The aim is to find the biaxial strain in the (0001) plane at which GaIn3Te2Se2 (P3m1) has an in-plane stress of −1.239 GPa, to within 0.100 GPa. I use PBE+D3(BJ) in VASP. Available settings: -1.6, -0.8, +0.8 and +1.6 %. Calculations at other settings are not possible.

At +0.8 %, the result is 0.514 GPa. The value so far is too high. Since more stretching needs more tensile stress, I moved to −1.6 %, which gives −1.188 GPa. The value is close enough to −1.239 GPa, so I end the search after two runs.